# Finding the biaxial strain in the (111) plane at which WO3 (ReO3 type) reaches a target minimum direct gap

At which biaxial strain in the (111) plane does the minimum direct gap of WO3 (ReO3 type) reach 2.88 eV, within 0.02 eV? This question is answered by calculations with mBJ in VASP 6.6.1. The calculations use structures that had previously been relaxed with HSE06. Each run must use one of the following settings: 0, +1.2, +2.4 and +3.6 %.

We begin at 0 % and obtain 3.01 eV.

An initial value above the target, obtained at the limit of the range, left settings on only one side to try. Next was +2.4 %: 2.72 eV.

From the last two runs, a linear estimate gives about +1.1 %. The next run is made at +1.2 %, the setting closest to it, with the result 2.87 eV.

Since this is within the tolerance, the search is complete.